### Selection of crystals of two elements by density

This search looked among 13 crystals of two elements for one with a density of 4.872 g/cm³, within 0.400 g/cm³. Candidates were calculated one after another using PBE in VASP. The following table lists the mean atomic mass of each candidate, which was known before any calculation.

\begin{tabular}{lr}
\hline
candidate & mean atomic mass (u) \\
\hline
Ba4Y (Im-3m) & 128 \\
Ta2Mo (Immm) & 153 \\
LuY2 (cubic Laves) & 118 \\
Mg2O (P4\_2/mnm) & 22 \\
GaAs2 (fluorite) & 73 \\
Hf7N (R-3) & 158 \\
Ba3Co (Cu3Au type) & 118 \\
SrHf (CsCl type) & 133 \\
Si5C (P4/mmm) & 25 \\
TaV (CsCl type) & 116 \\
NaMo (P4/mmm) & 59 \\
Si3B5 (P1) & 17 \\
InSb (I4/mmm) & 118 \\
\hline
\end{tabular}

For crystals of two elements, earlier results indicated that the density is mostly higher where the mean atomic mass is higher. This was used to pick candidates.

The search began with Mg2O, whose density came out as 2.517 g/cm³.

Since the value was too low, GaAs2 was calculated next, as its mean atomic mass of 73 u was higher. The result was 5.647 g/cm³.

The straight line through the two latest results met the target at a mean atomic mass of about 60 u, and NaMo, at 59 u, was the nearest candidate left. It gave 5.239 g/cm³.

The value was within the tolerance, so this crystal was taken as the result of the search.